Problem: at which strain along [1-100] under uniaxial stress does the transverse strain of Co2AgPd (P-6m2) reach -0.25 %, within 0.05 %? I answer this with MACE-MPA-0 calculations in MACE 0.3.16. The settings available to me are -1.6, -0.8, +0.8 and +1.6 %, and nothing in between.

My first calculation is at +1.6 %, and the result is -0.51 %.

With the value too low, I use the fact that a crystal that is stretched in one direction usually shrinks across it and pick -0.8 % next. This gives 0.27 %.

I draw a straight line through the last two results. It meets the target near +0.80 %, so I run at +0.8 %, the closest setting, and get -0.26 %.

I am now within the tolerance of the target and stop after three runs.